Here the aim is to find, among 13 crystals of space group P-31m, one with a density of 6.387 g/cm³, within 0.300 g/cm³. The calculations use LDA in SIESTA and cover one candidate at a time. The table below lists the mean atomic mass of each candidate. These values are already known.

| candidate | mean atomic mass (u) |
|---|---|
| GeSn2Se6 | 87.1 |
| Nb2N | 66.6 |
| GeSb2O6 | 45.8 |
| Ta2N | 125.3 |
| V2N | 38.6 |
| PbAs2O6 | 50.3 |
| Cr2N | 39.3 |
| HgAs2O6 | 49.6 |
| PbSb2O6 | 60.7 |
| SrRu2O6 | 42.9 |
| SrAs2O6 | 37.1 |
| ZrHf2Se6 | 102.4 |
| W2Si | 131.9 |

For crystals of space group P-31m, a higher mean atomic mass mostly goes with a higher density. The search uses this as a guide. The first candidate is PbSb2O6. Its density comes out as 6.902 g/cm³. This lies above the target. A crystal with a lower mean atomic mass is tried next: PbAs2O6, at 50.3 u. The result is 6.567 g/cm³. This is the crystal that was looked for. The search ends here.